Finding the right biaxial strain in the (11-20) plane for a chosen volume per atom in Te (P3_121)

At which biaxial strain in the (11-20) plane does the volume per atom of Te (P3_121) reach 31.582 Å³, give or take 0.050 Å³? Calculations with LDA in CP2K 2026.2 can answer that. The possible settings are -1.5, -0.75, 0, +0.75 and +1.5 %. Runs at other values are not an option.

At −0.75 %, the first calculation comes out at 31.843 Å³. Physics gives a clear hint here, since stretching a crystal usually gives it more volume. As the value so far is too high, the next step is −1.5 %, which yields 31.579 Å³. That is within the tolerance, so the search ends here after two runs.